# Search over biaxial strain in the (001) plane for a wanted volume per atom of NaLi2TiCuSe4 (P-42m)

It was to be found at which biaxial strain in the (001) plane the volume per atom of NaLi2TiCuSe4 (P-42m) comes to 23.6 Å³, within 0.1 Å³. For this, calculations were run with PET-MAD-S 1.6 in UPET 0.3.1. Runs can only be carried out at the following settings: -3, -2, -1 and 0 %.

First, a run at 0 % was made, giving 24.7 Å³. The run so far gave a value that is too high, and stretching a crystal usually gives it more volume. This points towards −1 %, which was run next and gave 24.3 Å³.

By a linear estimate through the last two runs, about −2.8 % would be needed. At −3 %, the nearest setting available, 23.6 Å³ was obtained. With this result the target of 23.6 Å³ is reached within the tolerance, and the search was ended after three runs.

Below, each of the runs is listed in the order in which it was done.

| strain (%) | volume per atom (Å³) |
|---|---|
| 0 | 24.7 |
| −1 | 24.3 |
| −3 | 23.6 |